The question here is which biaxial strain in the (001) plane gives Ti2N (rutile) a volume per atom of 12.007 Å³, within 0.020 Å³. I calculated it with PBE in GPAW 26.7.0. Runs are possible at -2.4, -1.6, -0.8 and 0 % and at no other settings.

I began with 0 % and got 12.439 Å³. The result so far is too high. Since stretching a crystal usually gives it more volume, I moved to −1.6 %, which gives 12.146 Å³. From a linear estimate over the last two runs, the target should be near −2.36 %. The nearest setting I can use is −2.4 %: 12.006 Å³. This meets the target of 12.007 Å³ within the tolerance, and I stopped after three runs.

Here are all the runs described above, in the order I made them.

| strain (%) | volume per atom (Å³) |
|---|---|
| 0 | 12.439 |
| −1.6 | 12.146 |
| −2.4 | 12.006 |